Which of 12 crystals that contain hafnium has a longitudinal speed of sound of 4.00 km/s, within 0.10 km/s? We calculate the longitudinal speed of sound with SevenNet-0 in SevenNet, one candidate at a time. The table below collects the volume per atom of the candidates, taken from earlier calculations.

\begin{tabular}{lrr}
\hline
candidate & structure & volume per atom (Å³) \\
\hline
Hf4CN3 & C2/m & 11.89 \\
HfTaVN3 & P-6 & 11.35 \\
ZrHf2N2 & R3m & 14.21 \\
HfZn3Ga3 & R-3m & 18.34 \\
Hf2Sn2SeS7 & Cm & 24.15 \\
Hf2TiO6 & Immm & 10.39 \\
HfN & WC type & 11.99 \\
Zr2Hf2NbN5 & C2/m & 11.84 \\
HfTi2CN2 & Imm2 & 10.60 \\
Hf2NiPtGe2 & R3m & 18.15 \\
SrHfO3 & cubic perovskite & 14.20 \\
Hf6AlC7 & R-3m & 12.21 \\
\hline
\end{tabular}

Earlier results for crystals that contain hafnium show that those with a larger volume per atom mostly have a lower longitudinal speed of sound. We use this to guide the choice of the next candidate.

We begin with HfN. Its longitudinal speed of sound comes out as 5.42 km/s.

That is too high. Moving to a larger volume per atom, we take Hf2NiPtGe2, whose volume per atom is 18.15 Å³. Its result is 3.96 km/s.

That is close enough to 4.00 km/s, and the search among the crystals is complete.